This search targets a change in volume per atom of 1.819 %, within 0.100 %, among 8 point defects in crystals that contain arsenic. Each candidate is calculated separately with AM05 in SIESTA 5.4.2.

The candidates and their distance to the site's neighbours, as obtained in earlier calculations, are:

```
candidate   crystal structure                      defect  mean distance to neighbours (Å)
Ga2AsP                    R3m                    12.5% Si                           2.3857
BaFe2As2               I4/mmm                      10% Co                           2.3183
Li4Zn4As3P              P-43m  In-doped, cell of 24 atoms                           2.6786
In5Sb4As                  R3m                      25% Te                           2.9501
CdAs2                  I4_122                    6.25% Bi                           2.8377
ScAl2InAs4               P3m1                      25% Hg                           2.6086
BaRh2As2               I4/mmm                      25% Ru                           2.4207
Ba3AsN                  Pm-3m                    12.5% Te                           3.9183
```

For point defects in crystals that contain arsenic, a larger change in volume per atom has mostly been found together with a larger distance to the site's neighbours, and the selection relies on this. Starting with BaFe2As2 with 10% Co, we obtain a change in volume per atom of 0.106 %. Too low: the next candidate needs a larger distance to the site's neighbours. CdAs2 with 6.25% Bi, at 2.8377 Å, yields 1.767 %. This crystal meets the target of 1.819 % within the tolerance, so the search stops here.